Task: find which of 11 crystals that contain magnesium had a minimum direct gap of 3.2 eV, within 0.1 eV. The minimum direct gap was calculated with PBE+D3(BJ) in ABINIT, one candidate at a time. The calculations started from structures already relaxed with PBE. Listed below is the mean atomic mass of each candidate, known in advance.

| candidate | structure | mean atomic mass (u) |
|---|---|---|
| MgZn2Se3 | P3m1 | 65.3 |
| MgCdSn2O6 | R3 | 47.0 |
| Mg2HgTe2Se | I-4m2 | 97.2 |
| MgZn2Te3 | P3m1 | 89.6 |
| MgSiO3 | C2/c | 20.1 |
| MgZnO2 | P3m1 | 30.4 |
| MgZn2S3 | P3m1 | 41.9 |
| Ca2Mg4Bi3As | Cm | 87.9 |
| Mg3ZnO4 | Pm-3m | 25.3 |
| Mg2SeS | P3m1 | 39.9 |
| MgZn2O3 | P3m1 | 33.8 |

For crystals that contain magnesium, earlier results showed mean atomic mass and minimum direct gap moving in opposite directions: where the mean atomic mass was higher, the minimum direct gap was mostly smaller. The candidates were chosen accordingly.

The first crystal calculated was MgZn2Se3, with a result of 1.4 eV.

The last result was below the target. Next was Mg3ZnO4, chosen for its lower mean atomic mass of 25.3 u, and it gave 3.2 eV.

That matched the target of 3.2 eV within the tolerance, and the search among crystals stopped here.